### Setting the biaxial strain in the (001) plane for a target bulk modulus in Zn2TeSe (P-4m2)

For Zn2TeSe (P-4m2), the goal is a bulk modulus of 61.92 GPa, with a tolerance of 0.60 GPa. The setting to vary is the biaxial strain in the (001) plane, and each run is a PBEsol calculation in Quantum ESPRESSO. The available runs cover -3.6, -2.4, -1.2 and 0 % and nothing in between.

The search opens at -2.4 %, where the result is 63.29 GPa. The result lies above the target, and one run cannot tell whether to raise or lower the setting. A second run at -3.6 % probes this and gives 66.39 GPa. The last change was in the wrong direction. A run at 0 %, on the other side, yields 57.53 GPa. Between -2.4 % and 0 % the value should pass the target, so -1.2 % is the next choice. The result is 60.32 GPa. The search ends without a match. The target, 61.92 GPa, falls between the results for -2.4 % and -1.2 %, two adjacent settings, yet both miss it by more than the tolerance. The nearest result is 63.29 GPa, from -2.4 %. Drawing a straight line between the two results puts the target at roughly -1.8 %.